The aim of this search is to find which of 12 crystals that contain zinc has a volume per atom of 21.5 Å³, within 0.8 Å³. The volume per atom is calculated with PET-MAD-S 1.6 in UPET for one candidate at a time. For all candidates the mean atomic mass is available in advance, as shown below.

```
candidate   structure  mean atomic mass (u)
SrZn2N2          P2/m                    49
Zn4Se3S         P-43m                    66
MgZn2InPt2       Imm2                   110
Mg3ZnIn2         Amm2                    61
La4MgZn3        Im-3m                    97
ZnPb          WC type                   136
ZnSnTe2         P-4m2                   110
Zn4SeO3         P-43m                    49
ZnCd4Se5        I-4m2                    91
K2ZnCdBi2       P-6m2                   112
ZnIr2Si2        P-3m1                   101
LaZn2Si2         Imm2                    65
```

For crystals that contain zinc, it is known from earlier results that the mean atomic mass and the volume per atom mostly rise together: those with a higher mean atomic mass tend to have a larger volume per atom. This served as a guide in choosing. The search begins with SrZn2N2, for which the calculation gives 14.8 Å³. The value falls short of the target, and the search therefore moves to a higher mean atomic mass. For Zn4Se3S, with a mean atomic mass of 66 u, the result is 21.9 Å³. With this result the search is complete: this crystal is the one that was looked for, and it took two runs to find it.